We want the biaxial strain in the (001) plane at which Na2S (antifluorite) has a phonon-limited electron mobility at 300 K in the strained plane of 78.2 cm²/(V s). A deviation of up to 0.7 cm²/(V s) is acceptable. The calculations use PBEsol in Quantum ESPRESSO. The mobility also draws on other calculations: HSE06 bands from VASP, and GGA electron–phonon couplings from Quantum ESPRESSO. Runs are possible only at the settings -2, -1, 0, +1 and +2 %.

A first calculation at 0 % yields 85.5 cm²/(V s).
The value exceeds the target. We do not yet know the direction of change, so a second run is made at +2 %. The result is 78.1 cm²/(V s).
This lies within the tolerance, so we are done.